Search among crystals that contain nitrogen for a target effective hole mass

This section searches 10 crystals that contain nitrogen for an effective hole mass of 0.397 mₑ, within 0.090 mₑ. Each candidate is calculated in turn with rVV10 in the unnamed plane-wave code.

Earlier calculations give the minimum direct gap for every candidate. They are listed below.

```
candidate  structure  minimum direct gap (eV)
H4C8N            P-1                      1.4
AlB2N3          Fmm2                      3.6
TeH5C5N3         P-1                      1.1
B2PN            C2/m                      1.2
AgNO2           Imm2                      1.6
B6SbN5           R32                      0.9
H11C16N3         P-1                      1.8
AlBPN          P-6m2                      0.8
H2C4SN        P2_1/c                      2.8
AlGaBN3        P-3m1                      1.4
```

Among crystals that contain nitrogen, a larger minimum direct gap mostly goes with a larger effective hole mass. The search uses this to pick candidates.

A first calculation for AlB2N3 yields an effective hole mass of 1.156 mₑ.

The value is above the target. The next candidate should have a smaller minimum direct gap. H2C4SN has 2.8 eV, and it gives 2.482 mₑ.

The result for H2C4SN moved away from the target, against the rule of thumb. So the minimum direct gap is not all that counts. The search goes on. Since the value is too high, the next candidate should have a smaller minimum direct gap. I take TeH5C5N3 (1.1 eV), which yields 2.127 mₑ.

The target is lower than this. A smaller minimum direct gap is needed. AlBPN, with 0.8 eV, yields 0.234 mₑ.

By a straight line through the last two points, the target lies near a minimum direct gap of 0.8 eV. Of the candidates left, B6SbN5 is closest, with 0.9 eV. It yields 0.334 mₑ.

The result matches the target of 0.397 mₑ within the tolerance. The search ends with this crystal.